Tuning the density of WMo2Si5Ge (Cm) by strain along [010] under uniaxial stress

At which strain along [010] under uniaxial stress does the density of WMo2Si5Ge (Cm) reach 8.002 g/cm³, within 0.010 g/cm³? MACE-MPA-0 calculations in MACE are used to find out. Only -3.6, -2.4, -1.2 and 0 % can be used as settings for the runs.

The search begins at 0 %, with a result of 7.862 g/cm³.

Because stretching a crystal usually lowers its density, a value that is too low points to −2.4 % as the next setting. That run gives 7.981 g/cm³.

The last step helped but fell short. The run at −3.6 %, further along, gives 8.039 g/cm³.

The search ends without a match. The results at −3.6 % and −2.4 %, which are neighbours among the available settings, bracket 8.002 g/cm³, yet both fall outside the tolerance. −2.4 % comes closest, at 7.981 g/cm³. Linear interpolation puts the target near −2.8 %.